The density of LaCuSeO (P4/nmm) depends on the biaxial strain in the (001) plane, and MACE-MPA-0+D3(BJ) runs in MACE are used to find where it reaches 7.060 g/cm³, within 0.006 g/cm³. The workflow accepts -2.4, -1.6, -0.8 and 0 % as settings and no others.

At 0 %, the first run yields 7.023 g/cm³. The result is too low, and because stretching a crystal usually lowers its density, the search moves to -0.8 %. This run gives 7.059 g/cm³. This is within the tolerance of the target, and the search ends after two runs.